At which shear strain between [100] and [001] does TaAlRu2 (P4/mmm) have a Fermi velocity of 4.527 ×10⁵ m/s, to within 0.010 ×10⁵ m/s? We address this with PBEsol calculations in Elk 10.4.9. The atomic positions and cell shapes were taken from a prior PBE relaxation. Calculations could be carried out at 0, +1.8, +3.6 and +5.4 % and at no other settings.

The first run, at +5.4 %, gives 4.362 ×10⁵ m/s. Since the first setting lies at one end of the range, a result that is too low leaves only one side open. The search moves to +1.8 %. This run gives 4.525 ×10⁵ m/s. The result falls within the tolerance. In total, the search took two runs.